At which share of Li replaced by Mg does the lattice parameter a of Li (bcc) reach 3.422 Å, to within 0.004 Å? Calculations with PBE in SIESTA can answer that. The calculations can only be run at a fixed set of settings: 0, 12.5, 62.5, 87.5 and 100 %.

At 0 %, the starting point, the result is 3.410 Å. With the first run at a limit of the range and its value too low, the remaining candidates all lie on one side. Trying 62.5 % next gives 3.469 Å. By a linear estimate from the last two runs, the target lies near 13 %. The run at 12.5 %, the nearest setting available, gives 3.421 Å. That is within the tolerance, so the search ends after three runs.